Here the question is at which biaxial strain in the (0001) plane the mean nearest-neighbour distance of Hf2Ti3N5 (R-3m) comes to 2.189 Å (within 0.002 Å). Calculations with PET-MAD-S 1.6 in UPET 0.3.1 provide the answer. Runs are available at -1, 0, +1 and +2 % and at no other settings.

The first run, at +1 %, gives 2.178 Å.

The value so far is too low. Since stretching a crystal usually moves its atoms apart, the next run moved to +2 %, which gave 2.189 Å.

This is within the tolerance of the target value, so the search ends here after two runs.